Searching crystals that contain oxygen for a target Young's modulus

The task: find one of 14 crystals that contain oxygen whose Young's modulus is 52.7 GPa, within 7.0 GPa. We calculate candidates one by one with WC in SIESTA. Earlier calculations give the formation energy of each candidate. The table lists them.

| candidate | structure | formation energy (eV/atom) |
|---|---|---|
| Mg3SeO2 | P-3m1 | -2.02 |
| BaSnO3 | cubic perovskite | -2.33 |
| SrPb3O4 | Pm-3m | -1.54 |
| ZnCdO2 | Pmc2_1 | -1.37 |
| KLaTi2O6 | Fm-3m | -3.31 |
| LaCuO2 | P6_3/mmc | -2.39 |
| Ti2N2O | I4/mmm | -2.22 |
| SnO2 | rutile | -1.70 |
| SrBiSbO6 | P312 | -1.66 |
| MgCdO2 | P-4m2 | -1.87 |
| TaNbAl2O8 | Cm | -2.97 |
| MgZnO2 | Pmn2_1 | -2.14 |
| CaCuO2 | P4/mmm | -2.00 |
| Ba2ZrSnO6 | Fm-3m | -2.94 |

For crystals that contain oxygen, earlier results link the two properties: when the formation energy is higher, the Young's modulus is mostly lower. We choose candidates with this in mind.

The first candidate is TaNbAl2O8. Its Young's modulus comes out as 206.8 GPa. Above the target. Next comes MgCdO2, with a higher formation energy of -1.87 eV/atom. It gives 72.6 GPa. The last two results give a linear estimate: a formation energy of about -1.71 eV/atom. We take SnO2, at -1.70 eV/atom, as the nearest remaining candidate. It gives 199.4 GPa. Here the guide does not hold. SnO2 moves away from the target, so the formation energy is not the whole story. We go on. We need a lower value, so we move to a higher formation energy. ZnCdO2 has -1.37 eV/atom and gives 56.4 GPa. That matches the target of 52.7 GPa, and we stop here after four runs.